## Finding the share of Al replaced by Ga that gives Al4CO4 (Cmc2_1) a chosen formation energy

For Al4CO4 (Cmc2_1), the formation energy should reach -1.43 eV/atom, within 0.05 eV/atom. The share of Al replaced by Ga needed is found with MACE-MPA-0 in MACE 0.3.16. The choice is limited to 0, 37.5, 50, 87.5 and 100 %, since runs are possible only there.

A first run at 0 % yields -2.43 eV/atom. Too low at the end of the range: the first run leaves only one side to search. Running 37.5 % next gives -2.04 eV/atom. By a straight line through the last two points the target lies at about 96 %. The run at 100 %, nearest to it, gives -1.40 eV/atom. That lies close enough to the target of -1.43 eV/atom, and the search stops here.